Among 12 films with (010) faces that contain tin, a work function of 4.660 eV (tolerance 0.070 eV) is sought. Each candidate is calculated in turn with PBEsol using Quantum ESPRESSO 7.5.

Earlier calculations give the mean nearest-neighbour distance of each candidate:

```
candidate,crystal structure,film,mean nearest-neighbour distance (Å)
CuPtSn2(010),Pnnm,10.5 Å,2.63
Cu2PdSn(010),P2_1/m,4.4 Å,2.59
Cu2AuSn(010),Cmcm,9.6 Å,2.64
Ba2Sn(010),Pnma,8.3 Å,3.38
In5Sn(010),C2/m,5.1 Å,3.02
CuAuSn2(010),Imm2,10.5 Å,2.63
Cu2SnS3(010),Cc,5.7 Å,2.27
Sn3PbO8(010),Cmmm,3.4 Å,2.04
CuAg2Sn(010),P2_1/m,9.1 Å,2.72
SrScSi2Sn2(010),Amm2,4.2 Å,2.81
CdCu2SnO4(010),C2/m,4.9 Å,1.88
GeSn2Pb3(010),Imm2,13.9 Å,2.80
```

In earlier results for films with (010) faces that contain tin, the work function is mostly smaller when the mean nearest-neighbour distance is larger. This is used to choose the next candidate. Starting with CuAuSn2(010) gives a work function of 4.523 eV. The value is below the target, so Cu2PdSn(010) comes next. Its mean nearest-neighbour distance, 2.59 Å, is smaller, and its result is 4.623 eV. The target value 4.660 eV is met by this crystal, and the search stops.